Search across 14 crystals that contain indium. Target shear modulus: 58.97 GPa ± 3.00 GPa. Each candidate is run with MACE-MPA-0 in MACE. Earlier calculations supply mean nearest-neighbour distance for all candidates, listed below.

| candidate | mean nearest-neighbour distance (Å) |
|---|---|
| Zn2AlGa2InO8 (Pm) | 1.96 |
| In4Ni3Pt (R3) | 2.66 |
| Sc2InN3 (P-3m1) | 2.28 |
| Al2GaInS6 (P-3m1) | 2.42 |
| AlInCdO4 (R3m) | 2.02 |
| In4TeSeO4 (C2/m) | 2.32 |
| Al2GaInAs3P (Amm2) | 2.48 |
| AlGaInN3 (Cc) | 1.95 |
| Ga6In2SbAsP6 (Cm) | 2.43 |
| Al4In2As3N3 (Cm) | 2.09 |
| YScInN3 (Imm2) | 2.31 |
| Zr6InCoSb (P-62m) | 2.82 |
| Al3InS6 (Cm) | 2.31 |
| Y2Sc2AlInSb6 (P2/m) | 2.99 |

Earlier results on crystals that contain indium show a trend: where mean nearest-neighbour distance is larger, shear modulus is mostly lower. Candidates are chosen with this in mind. Starting point In4TeSeO4, result 25.76 GPa. Result too low. Next candidate Zn2AlGa2InO8, mean nearest-neighbour distance 1.96 Å, smaller than before. Result 59.07 GPa. This crystal is the one the search was looking for.